Calculations with VASP 6.6.1 at the PBE level are used to find the biaxial strain in the (001) plane at which ZrTaC2 (P4/mmm) has a volume per atom of 12.34 Å³ ± 0.03 Å³. The data set contains runs at -1.6, -0.8, 0, +0.8 and +1.6 % and at no other settings.

A first calculation at 0 % gives 12.03 Å³. Value so far: too low. Physically, stretching a crystal usually gives it more volume. The search therefore moves to +1.6 %, with the result 12.35 Å³.

The result matches 12.34 Å³ within the tolerance. The search ends after two runs. The interpolated setting for exactly 12.34 Å³ is about +1.550 %.